# Which share of Si replaced by C gives Si (C2/m) the wanted lattice parameter c

The question is at which share of Si replaced by C the lattice parameter c of Si (C2/m) reaches 5.6367 Å, within 0.2000 Å. I answered it with PBEsol calculations in VASP 6.6.1. Runs are possible only at 0, 12.5, 50, 75 and 100 %.

I started at 100 %, which gives 4.1320 Å. With the first run at the limit of the range giving a value that was too low, every remaining setting lies on one side of it. Next in line was 50 %, which gave 5.0728 Å. From a straight line through the last two points, the target falls at about 20 %. At 12.5 %, the nearest setting, the result is 6.1221 Å. Between the neighbouring settings 12.5 % and 50 %, the result crosses 5.6367 Å, but neither one is within the tolerance. So no available setting meets the target. The closest result is 6.1221 Å, from 12.5 %. Linear interpolation puts 5.6367 Å at about 30 %.

Here are the runs, in the order in which they were made:

| share replaced (%) | c (Å) |
|---|---|
| 100 | 4.1320 |
| 50 | 5.0728 |
| 12.5 | 6.1221 |